The question here is which of 10 crystals that contain indium has a Debye temperature of 440.1 K, within 8.0 K, with the Debye temperature calculated for one candidate at a time at the MACE-MPA-0+D3(BJ) level in MACE. The table below lists the volume per atom of each candidate, taken from earlier calculations.

```
candidate,volume per atom (Å³)
LiInO2 (R-3m),10.91
ScInCdO4 (R3m),13.94
AlIn3O4 (Amm2),17.03
In3AsPN (Cm),22.44
AlGaIn2S6 (P-6m2),20.59
In3AsP2 (I-4m2),26.80
In2CdSe2S2 (C2),27.05
Al3In3Sb2As2P2 (Cm),26.15
GaInCu2O4 (P-3m1),12.64
YSc7In4N12 (I4mm),12.01
```

For crystals that contain indium, earlier results show that the volume per atom and the Debye temperature mostly move in opposite directions, with a larger volume per atom usually coinciding with a lower Debye temperature, and the search made use of this.

The first calculation, for AlGaIn2S6, returns 337.9 K. The value lies below the target, which points to a candidate whose volume per atom is smaller. For ScInCdO4, with 13.94 Å³, the result is 333.9 K. Against expectation, ScInCdO4 takes the search further from the target, showing that the volume per atom does not account for everything. As the result falls short of the target, the search turns to a crystal with a smaller volume per atom, namely LiInO2 (10.91 Å³), and obtains 444.7 K. The crystal thus satisfies the requirement, and the search concluded after three runs.